The aim here is to find the pressure for which ZnGa4CdO8 (F-43m) has a lattice parameter a of 8.545 Å, to within 0.008 Å. Calculations were carried out with the chgnet package at the CHGNet 0.3.0 level. Runs are available at 0, 2.5, 5, 7.5 and 10 GPa and at no other settings.

We began at 0 GPa, which yields 8.610 Å. The current value is too high. As pressure usually shortens the lattice parameters, the appropriate next setting is 2.5 GPa, and this yields 8.565 Å.

As the value moved towards the target without reaching it, we went on to 7.5 GPa, where the result is 8.487 Å. The results at 2.5 GPa and 7.5 GPa enclose the target. A run at the intermediate setting 5 GPa gives 8.523 Å. Although the target of 8.545 Å is bracketed by the results for the adjacent settings 2.5 GPa and 5 GPa, both lie outside the tolerance. Of the two, 2.5 GPa gives the closer value, 8.565 Å. Linear interpolation suggests that the target would be reached at roughly 3.7 GPa.